### A crystal with a set band gap, sought among crystals of space group P-6m2 that contain oxygen

Target: a band gap of 0.43 eV, within 0.10 eV, among 11 crystals of space group P-6m2 that contain oxygen. Each candidate is calculated in turn with r2SCAN+rVV10 in the unnamed code.

For guidance, the already known mean atomic mass of every candidate is tabulated below.

| candidate | mean atomic mass (u) |
|---|---|
| CdSnO2 | 66 |
| In2CdSnO6 | 56 |
| WMoO4 | 57 |
| In2CdGeO6 | 51 |
| ScAlIn2O6 | 40 |
| ScAlGa2O6 | 31 |
| W3MoO8 | 65 |
| HfGeO4 | 53 |
| In2CdSiO6 | 47 |
| HfIn2CdO6 | 62 |
| Y2ScAlO6 | 35 |

Earlier results for crystals of space group P-6m2 that contain oxygen show that those with a higher mean atomic mass mostly have a smaller band gap. This was used to guide the choice.

HfGeO4 is calculated first. Its band gap comes out as 4.96 eV. The value lies above the target. A higher mean atomic mass is therefore sought, and CdSnO2, at 66 u, gives 0.00 eV. Linear estimate: a mean atomic mass of about 65 u. Nearest remaining candidate: W3MoO8, at 65 u. Result: 0.41 eV. The target of 0.43 eV is met by this crystal. The search is complete after three runs.